Sc2GaIn2N5 (R3m): setting the minimum direct gap by strain along [0001] under uniaxial stress

The question is which strain along [0001] under uniaxial stress brings the minimum direct gap of Sc2GaIn2N5 (R3m) to 1.779 eV, within 0.010 eV. Calculations with r2SCAN in the unnamed code answer it. The geometries are PBEsol-relaxed. Runs are possible only at 0, +1, +2 and +3 %.

At 0 %, the first result is 1.925 eV. The first setting lay at the edge of the range. The resulting value was too high. The search could only continue in one direction. It continued with +1 %. The value there is 1.867 eV.

The value improved but still misses the target. The search moves on to +3 % and gets 1.670 eV. A straight line through the last two runs reaches the target near +1.9 %. The nearest available setting is +2 %. It gives 1.780 eV. This matches the target within the tolerance. The search ends here.